This part asks at which biaxial strain in the (110) plane the volume per atom of GaAs (zinc blende) comes to 24.3 Å³, with a tolerance of 0.1 Å³. To answer this, calculations were run with PBE in GPAW 26.7.0. No settings other than -1, 0, +1 and +2 % can be used in the calculations.

Starting at 0 %, the calculated value is 24.0 Å³.
Because stretching a crystal usually gives it more volume, and the value at this point is too low, it makes sense to move to +2 %. This run gave 24.7 Å³.
Following a straight line through the last two points, the target should be reached at about +0.9 %. At +1 %, the closest setting available, the result is 24.3 Å³.
The run at +1 % gives 24.3 Å³, which is close enough to 24.3 Å³. This took three runs.